Our question concerns Si2Ge (I-4m2): which strain along [001] under uniaxial stress yields a transverse strain of −0.43 % within 0.06 %? We proceed by running Tersoff calculations in LAMMPS. Calculations are available only at -2, -1, +1 and +2 %, so the answer has to be one of these settings.

At +2 %, the starting point, the result is −0.61 %.

At present the result is too low. We know that a crystal that is stretched in one direction usually shrinks across it, and this points towards +1 %. That setting gives −0.31 %.

So the search ends without a match. Between +1 % and +2 % the result passes through −0.43 %, but neither setting lands within the tolerance. The nearer is +1 % (−0.31 %). Interpolating linearly, the target would be met at about +1.4 %.